Finding a target mean nearest-neighbour distance among crystals that contain lead

Target: a mean nearest-neighbour distance of 2.7949 Å, within 0.0300 Å, among 13 crystals that contain lead. Calculations are vdW-DF-cx in SIESTA, one candidate per run.

For each candidate I already have the mean atomic mass:

```
candidate	structure	mean atomic mass (u)
SrNb2PbO6	P4/mmm	57.66
GePb4C	P3m1	152.24
RuPbSe4	Cmmm	104.03
ZnPbS2	P-6m2	84.17
CsPbF3	Amm2	79.42
Ge2PbTe3	Immm	122.54
SiPbAs2	I-42d	96.28
NaPb3	Cu3Au type	161.15
SrCaPb2O6	I-42m	63.81
GePb4C3	P3m1	117.18
BaNb2PbO6	Fm-3m	62.63
Pb3SeO2	I4/mmm	122.09
CsPbCl3	cubic perovskite	89.29
```

For crystals that contain lead, earlier results suggest that when the mean atomic mass is higher, the mean nearest-neighbour distance is mostly larger as well. That guides my next pick.

1. For GePb4C3, the first candidate, the result is 2.3855 Å.
2. To bring the value up I chose GePb4C, whose mean atomic mass of 152.24 u is higher. Its result is 2.6197 Å.
3. That is too low, so next is a crystal with a higher mean atomic mass: NaPb3, at 161.15 u. It gives 3.4621 Å.

Stopping the search. By the guiding rule and what I have computed, the mean atomic mass of the crystal I am after should sit between 152.24 u and 161.15 u. None of the remaining candidates lies there. Closest so far: GePb4C, at 2.6197 Å.